The search covers 11 crystals of space group R3m, looking for one with a density of 4.271 g/cm³, within 0.200 g/cm³. Each candidate is calculated separately with PBEsol in VASP.

The following table lists the known mean atomic mass of each candidate.

\begin{tabular}{lr}
\hline
candidate & mean atomic mass (u) \\
\hline
Na2Li2AsBr & 35.8 \\
InCdSbS & 95.3 \\
CaTi2PbO6 & 43.9 \\
Zn2CdHgTe4 & 119.3 \\
ScInS2 & 56.0 \\
TaMoN & 97.0 \\
Ge4Te3S & 88.2 \\
MgSnTeC & 70.7 \\
TiCdBi2 & 144.6 \\
Al2In3Sb3As2 & 91.4 \\
Zn2Be3Cd2S7 & 43.4 \\
\hline
\end{tabular}

A pattern from earlier results for crystals of space group R3m helps here: those whose mean atomic mass is higher mostly have a density that is higher.

The search starts with Ge4Te3S, whose density turns out to be 5.810 g/cm³. Since the result is too high, the search turns to MgSnTeC, whose mean atomic mass is lower at 70.7 u. Its result is 4.868 g/cm³. A straight-line estimate from the last two runs calls for a mean atomic mass of around 59.6 u. Next comes ScInS2, the nearest remaining candidate at 56.0 u, which gives 4.303 g/cm³. That is close enough to the target to end the search, after three runs, with this crystal.